## Screening crystals that contain tantalum for a target density of states near the Fermi level

Aim: find among 15 crystals that contain tantalum one whose density of states near the Fermi level is 0.41 states/eV per atom, within 0.03 states/eV per atom. Candidates are run one by one with PBEsol in FLEUR. These runs used structures relaxed previously with PBE.

For guidance, the known mean atomic mass of each candidate:

| candidate | mean atomic mass (u) |
|---|---|
| Ta3WC2N2 (Cm) | 97 |
| TaWN2 (P-6m2) | 98 |
| TaW2N3 (P-6m2) | 98 |
| TaNbCN (R3m) | 75 |
| TiTaSi4 (Amm2) | 57 |
| TaB2 (P6/mmm) | 68 |
| TaW (CsCl type) | 182 |
| HfTaWC3 (Imm2) | 97 |
| HfTaW4 (F-43m) | 182 |
| TaMn (Cmmm) | 118 |
| TiTa2C3 (Immm) | 74 |
| TaCr (Cmmm) | 116 |
| TiTa3C4 (Pm-3m) | 80 |
| TiTa (Cmmm) | 114 |
| TaMo3C4 (Pm-3m) | 65 |

The choice is steered by earlier results for crystals that contain tantalum, in which mean atomic mass and density of states near the Fermi level mostly rise together, a higher mean atomic mass going with a higher density of states near the Fermi level.

1. We begin with TiTa2C3. Its density of states near the Fermi level is calculated as 0.31 states/eV per atom.
2. The value falls short, so we pick TaNbCN, with a higher mean atomic mass of 75 u. Result: 0.29 states/eV per atom.
3. Against expectation, TaNbCN lands further from the target. Mean atomic mass is evidently not the only factor, and the search continues. Since that is too low, TiTa3C4 is run next for its higher mean atomic mass (80 u). It gives 0.30 states/eV per atom.
4. That is too low, so a crystal with a higher mean atomic mass is next: Ta3WC2N2, whose mean atomic mass is 97 u. It gives 0.39 states/eV per atom.

That is the one. Four runs in all.